### Search among crystals that contain gallium for a target volume per atom

Which of 11 crystals that contain gallium has a volume per atom of 27.2 Å³, within 0.7 Å³? The volume per atom is calculated with WC in SIESTA 5.4.2, one candidate at a time.

For all candidates the mean atomic mass is known and listed below.

```
candidate     structure  mean atomic mass (u)
GaAlN2             P3m1                    31
GaIn2SbAs2         P3m1                    95
GaInCu2O4         P-3m1                    47
Ga2TeS           P4/mmm                    75
AgGaS2            I-42d                    60
Ga2In2SbAs3         R3m                    89
CsGaSO             Pmm2                    63
Sc4AlGa2InN8         Cm                    36
AlGa2As2N          P3m1                    55
Sc2AlGaN4            Cm                    30
ScAlGaInN4         P2/m                    39
```

Earlier results for crystals that contain gallium show that a higher mean atomic mass mostly goes with a larger volume per atom. This guides the choice of candidates.

1. For AlGa2As2N, the first candidate, the volume per atom is 18.7 Å³.
2. The value falls short of the target, so the next candidate has a higher mean atomic mass. Ga2TeS, at 75 u, gives 21.8 Å³.
3. The value lies below the target, so GaIn2SbAs2 is chosen for its higher mean atomic mass, 95 u. It yields 28.9 Å³.
4. Drawing a straight line through the two most recent results points to a mean atomic mass of roughly 90 u. Among the candidates left, Ga2In2SbAs3 lies closest, at 89 u, and its calculation returned 27.5 Å³.

This is within the tolerance, and the search stops at this crystal after four runs.